At which biaxial strain in the (010) plane does the volume per atom of SnSiO4 (Cmmm) come to 9.969 Å³, within a tolerance of 0.020 Å³? To answer this, a series of rigid-ion Morse calculations was run in LAMMPS. Calculations are available only at -1.5, -0.75, 0, +0.75 and +1.5 %, so the answer can be given only in terms of these settings.

At 0 %, the initial run produces 10.081 Å³. It is established that stretching a crystal usually gives it more volume. As the value found up to this point is too high, the search continued at −1.5 %, where the calculation gave 9.835 Å³. A linear estimate from the two latest runs gives about −0.68 % for the target, and the nearest available setting, −0.75 %, produces 9.957 Å³. The result is thus within the tolerance, which concludes the search after three runs.